This section searches 10 crystals of space group P3m1 that contain sulfur for a Debye temperature of 274 K ± 4 K. Calculations use PBEsol in the unnamed code, one candidate at a time. Earlier calculations give the following volume per atom for each candidate.

| candidate | volume per atom (Å³) |
|---|---|
| Zn3TeSeS | 23.0 |
| Pb3TeSeS | 29.0 |
| Mg2Zn2SeS3 | 21.6 |
| Mg2Zn2TeS3 | 23.0 |
| ZnCd5Se3S3 | 25.4 |
| Mg2ZnCdS4 | 22.2 |
| Zn5HgTe5S | 27.4 |
| Hg2SeS | 27.1 |
| Cd5HgSe3S3 | 26.5 |
| Zn3CdSeS3 | 21.3 |

Trend used for selection, valid for crystals of space group P3m1 that contain sulfur: a larger volume per atom usually goes with a lower Debye temperature, according to earlier results.

For Mg2ZnCdS4, the first candidate, the calculation gives 289 K.

Above target. A candidate with a larger volume per atom is taken: Zn3TeSeS, volume per atom = 23.0 Å³, giving 270 K.

The crystal sought has been found, after two runs.